At what strain along [11-20] under uniaxial stress does the transverse strain of ZnAlGaO4 (R3m) come to 1.24 %, to within 0.10 %? I looked for it with PBE, run in VASP. At the moment the only settings I can compute are -3, -1.5, +1.5 and +3 %.

Starting at +1.5 %, I got -0.57 %. Right now the value is too low. Since a crystal that is stretched in one direction usually shrinks across it, I moved to -1.5 %. The value there is 0.59 %. A linear estimate through the last two runs points to about -3.2 %. -3 % is the nearest setting available, and it gives 1.20 %. That is close enough to the target of 1.24 %, and I stopped there.